Screening of films that contain sulfur for ionisation energy

Which of 10 films that contain sulfur has an ionisation energy of 4.22 eV, within 0.07 eV? The ionisation energy is calculated for one candidate at a time with revTPSS in VASP. Structural relaxation preceded the calculations and was done with PBEsol. Earlier calculations give the following band gaps for the candidates.

| candidate | crystal structure | film | band gap (eV) |
|---|---|---|---|
| CdS(10-10) | wurtzite | 14.3 Å | 1.552 |
| Cd3Te2S(10-10) | – | 12 Å, S at the surface | 1.290 |
| ZnS(11-20) | wurtzite | 11.3 Å | 2.812 |
| Pb5SeS4(010) | Immm | 11.9 Å | 1.159 |
| CuBS2(110) | I-42d | 7.0 Å | 1.502 |
| In2TeS(110) | Pmn2_1 | 7.8 Å | 0.868 |
| GePbSeS(100) | Pmn2_1 | 6.1 Å | 0.453 |
| SnPbSeS(11-20) | R3m | 6.3 Å | 0.331 |
| TiSnS4(110) | Imma | 7.5 Å | 0.710 |
| PbS(11-20) | NiAs type | 12.2 Å | 0.663 |

For films that contain sulfur, earlier results indicate that the ionisation energy mostly rises with the band gap: a larger band gap usually means a higher ionisation energy. This informs the selection.

1. Starting with Pb5SeS4(010), the result is 4.38 eV.
2. Too high, so the search turns to a smaller band gap, choosing In2TeS(110) (0.868 eV), which gives 5.45 eV.
3. Against the rule of thumb, In2TeS(110) lies further from the target, a sign that band gap is not all that counts. To lower the result, GePbSeS(100), with a smaller band gap of 0.453 eV, is calculated next: 4.41 eV.
4. The last two results, joined by a straight line, point to a band gap near 0.377 eV. Among those left, SnPbSeS(11-20) at 0.331 eV is closest, and it gives 4.19 eV.

It is thus the crystal sought, found after four runs.